Among 9 crystals with the cubic perovskite structure, I look for one whose shear modulus is 85.28 GPa within 3.00 GPa. Each candidate gets its own PW91 calculation in SIESTA 5.4.2.

I list below the known mean nearest-neighbour distance of the candidates, as obtained in earlier calculations.

| candidate | mean nearest-neighbour distance (Å) |
|---|---|
| SnPbO3 | 2.249 |
| PbTiO3 | 2.146 |
| BaTiO3 | 2.176 |
| HfPbO3 | 2.250 |
| PbZrO3 | 2.265 |
| CsCaF3 | 2.472 |
| CaTiO3 | 2.100 |
| SrTiO3 | 2.129 |
| CsHgF3 | 2.515 |

In earlier results for crystals with the cubic perovskite structure, the shear modulus mostly went down when the mean nearest-neighbour distance went up. This guides the search.

My first run is for CsHgF3, and the result is 16.94 GPa. That is too low, so I take a crystal with a smaller mean nearest-neighbour distance next: HfPbO3, whose mean nearest-neighbour distance is 2.250 Å. It gives 86.13 GPa. This crystal meets the target, and I end the search.